For ZrN (rock salt), which share of Zr replaced by Nb gives a lattice parameter a of 4.4784 Å, within 0.0100 Å? We answer this with calculations in SevenNet, using SevenNet-0. Only the settings 0, 25, 50, 75 and 100 % are available for calculation.

Starting at 75 %, we obtain 4.5045 Å. Too high, then. Since one run alone does not indicate the direction, we make a second at 50 % and obtain 4.5507 Å. A linear estimate from the last two runs puts the target at roughly 89 %. We therefore run at 100 %, the closest available setting, and obtain 4.4525 Å. No available setting meets the tolerance. The neighbouring settings 75 % and 100 % give results on either side of 4.4784 Å, and the closest is 100 %, at 4.4525 Å. Interpolating linearly between them, the target would be reached at roughly 88 %.